### A screen of films that contain hafnium for a chosen surface energy

Which of 12 films that contain hafnium has a surface energy of 1.85 J/m², within 0.08 J/m²? We calculate the surface energy one candidate at a time with LDA in GPAW 26.7.0. From earlier calculations, the mean nearest-neighbour distance of every candidate is already known:

| candidate | crystal structure | film | mean nearest-neighbour distance (Å) |
|---|---|---|---|
| HfSnO4(100) | Cmmm | 13.4 Å | 2.005 |
| HfWO4(001) | P2_1/c | 5.1 Å | 1.912 |
| HfO2(100) | P4_2/nmc | 8.8 Å | 2.036 |
| HfGeO4(100) | Cmmm | 12.9 Å | 1.895 |
| HfGe2(001) | Cmcm | 5.6 Å | 2.614 |
| ZrHfO4(010) | Pmmn | 3.5 Å | 1.961 |
| CaHfSi2(010) | Amm2 | 4.0 Å | 2.582 |
| HfC(110) | rock salt | 8.1 Å | 2.218 |
| Hf2Ta3(100) | C2/m | 20.7 Å | 2.770 |
| HfTaSi4(100) | Pmma | 7.2 Å | 2.479 |
| HfTiN2(11-20) | P-6m2 | 4.5 Å | 1.991 |
| Hf3TiO8(010) | Immm | 10.0 Å | 1.944 |

The choice is guided by earlier results for films that contain hafnium: where the mean nearest-neighbour distance is larger, the surface energy is mostly higher as well. First up is Hf3TiO8(010): 1.36 J/m². Too low. Moving to a larger mean nearest-neighbour distance, we try HfO2(100) (2.036 Å) and get 1.85 J/m². That matches the target of 1.85 J/m², and the search among crystals stops here.